To find a crystal among 11 crystals of space group Pmm2 whose maximum zone-centre phonon frequency without LO shift equals 294 cm⁻¹ within 20 cm⁻¹, we calculated the maximum zone-centre phonon frequency without LO shift candidate by candidate using PET-OMAD-S in UPET. For each candidate, the mean nearest-neighbour distance obtained in earlier calculations is given in the table below.

| candidate | mean nearest-neighbour distance (Å) |
|---|---|
| TiCu6W | 2.521 |
| TiTaNbRu3 | 2.664 |
| CdAg5Ge2 | 2.851 |
| Ti2NbMoSi4 | 2.596 |
| HfTi3C2N2 | 2.137 |
| Ti2Al5W | 2.689 |
| AlGa3SbAs3 | 2.487 |
| Ta5NbN6 | 2.209 |
| Cd8Te6SeS | 2.699 |
| Ba2GaPO6 | 1.906 |
| GaIn3As2P2 | 2.491 |

For crystals of space group Pmm2, a larger mean nearest-neighbour distance has mostly been found alongside a lower maximum zone-centre phonon frequency without LO shift in earlier results, which informed the order in which candidates were examined.

We began with Ba2GaPO6, for which the calculation yields 943 cm⁻¹. The value exceeds the target, and we therefore selected Cd8Te6SeS, whose mean nearest-neighbour distance of 2.699 Å is larger. Its calculation gives 259 cm⁻¹. Going by a linear estimate through the last two results, the target lies at a mean nearest-neighbour distance near 2.658 Å. Among the remaining crystals, TiTaNbRu3 is closest with 2.664 Å, and it gives 290 cm⁻¹. With agreement within the tolerance, this crystal is the one sought, found after three runs.